## Search over pressure for a given shortest interatomic distance in SiC (P6_3mc)

For SiC (P6_3mc), the pressure that gives a shortest interatomic distance of 1.878 Å, within 0.001 Å, is sought here with PBEsol in the unnamed plane-wave code. The accessible settings are limited to -2, -1, 0, 0.9, 2.1, 4.5, 9, 15, 22.5 and 30 GPa, and no intermediate values can be run.

The search starts at 9 GPa, which gives 1.860 Å.

It is known that pressure usually brings the atoms closer together. With the current value too low, the search moves to 2.1 GPa, and the run returns 1.878 Å. That result lies within the tolerance, so the search stops here after two runs.